This section identifies which of 11 crystals of space group F-43m has a transverse speed of sound of 2.3 km/s, within 0.1 km/s. We calculated candidates one by one with MACE-MPA-0 in MACE 0.3.16. For each candidate, the table gives the known mean atomic mass.

| candidate | mean atomic mass (u) |
|---|---|
| Si8Ge7C | 47 |
| SiPb6O8 | 93 |
| CsRbAgAsCl6 | 61 |
| MgTi4ZnS8 | 38 |
| BaHfAl4 | 71 |
| KBaNbSnO6 | 48 |
| NbCo4Mo | 71 |
| MgSc4CdO8 | 32 |
| MgAl4HgO8 | 33 |
| InMo4Se8 | 87 |
| MgIn4CdO8 | 52 |

The choice of candidates followed a trend from earlier results for crystals of space group F-43m. In these, the transverse speed of sound mostly falls as the mean atomic mass rises.

The first calculation, for BaHfAl4, gives 2.5 km/s. To lower the result, we chose InMo4Se8, whose mean atomic mass is higher (87 u). This gives 2.2 km/s. The target is met by InMo4Se8, at 2.2 km/s.